# Finding a crystal with a set volume per atom among crystals that contain caesium

This section searches 11 crystals that contain caesium for a volume per atom of 39.334 Å³, within 1.000 Å³. Each candidate is calculated in turn with PBEsol in CP2K 2026.2. The mean atomic mass is known for all candidates. The table lists it.

```
candidate                  mean atomic mass (u)
CsRbAgBiF6 (F-43m)                           65
CsSnI3 (cubic perovskite)                   126
Cs3Bi2Br9 (P-3m1)                           110
CsRbAl2Cl6 (F-43m)                           49
Cs4Si3Te3 (Fmm2)                            100
Cs2NaLuCl6 (Fm-3m)                           68
Cs2SnPbI6 (P4/mmm)                          135
Cs2BrCl (P4/mmm)                             95
CsRbSnPbCl6 (P2/m)                           76
CsNbO3 (P4mm)                                55
CsGaO2 (Fd-3m)                               59
```

For crystals that contain caesium, earlier results link mean atomic mass and volume per atom. A higher value of one mostly comes with a higher value of the other. The choice of candidates follows this.

The first run is for Cs2SnPbI6. It gives 49.558 Å³. Too high a value calls for a lower mean atomic mass. The next candidate is Cs3Bi2Br9, at 110 u. The result is 38.797 Å³. The target of 39.334 Å³ is reached within the tolerance. This crystal is the answer, found after two runs.